Calculations with PBEsol in Quantum ESPRESSO are used to locate the biaxial strain in the (0001) plane at which Ga3AsN2 (P3m1) has an in-plane stress of 1.1 GPa, within 0.2 GPa. Calculations are available only at -1, -0.5, +0.5 and +1 %.

The initial run is made at −1 % and gives −2.2 GPa.

So far the value is too low. It is known that more stretching needs more tensile stress. The next run accordingly used −0.5 % and obtained −1.1 GPa.

A straight line through the previous two results crosses the target at about +0.50 %. Taking the nearest available setting, +0.5 %, yields 1.1 GPa.

At +0.5 %, the value is 1.1 GPa, within the tolerance of the target. This completes the search after three runs.